Crystals that contain nitrogen screened for a target Fermi velocity

Here the question is which of 9 crystals that contain nitrogen reaches a Fermi velocity of 3.47 ×10⁵ m/s within 0.10 ×10⁵ m/s, answered by calculating one candidate at a time with optB86b-vdW in VASP. For every crystal, the structure entering these calculations had first been relaxed with PBE. Below, the candidates are listed together with their mean atomic mass, which is known beforehand.

```
candidate  structure  mean atomic mass (u)
ZrAlN2         P-3m1                 36.55
Nb2CN           Imm2                 52.96
ZrMoN2         P-3m1                 53.80
NbN        NiAs type                 53.46
AlWN2           P3m1                 59.71
TiNbCN           R3m                 41.70
ZrRuN2         P-3m1                 55.08
Ti2CN           R-3m                 30.44
ZrWN2          P-3m1                 75.77
```

Among crystals that contain nitrogen, a higher mean atomic mass has mostly gone with a lower Fermi velocity in earlier results, and the choice of candidates follows this trend.

1. The first candidate is ZrAlN2, with a calculated Fermi velocity of 6.84 ×10⁵ m/s.
2. As the value is above the target, AlWN2 is chosen next for its higher mean atomic mass of 59.71 u, and it gives 2.37 ×10⁵ m/s.
3. Next, ZrMoN2 is chosen, since its mean atomic mass of 53.80 u lies nearest to 54.01 u, where a straight line through the last two results meets the target. It gives 3.51 ×10⁵ m/s.

Hence this crystal is the one being looked for, and no further candidates need to be examined.